The pressure at which Ni2Ge (P6_3/mmc) attains a prescribed lattice parameter a

This section determines, by calculation with PBEsol in SIESTA 5.4.2, the pressure that gives Ni2Ge (P6_3/mmc) a lattice parameter a of 3.9782 Å to within 0.0010 Å. At settings other than 0, 1.5, 3, 4.5 and 6 GPa, no runs could be done.

At 0 GPa, the first calculation yields 3.9910 Å. It is known that pressure usually shortens the lattice parameters. With the current value too high, the search therefore moves to 3 GPa, where the result is 3.9779 Å. This result is close enough to the target of 3.9782 Å, so the search stops here, after two runs in total.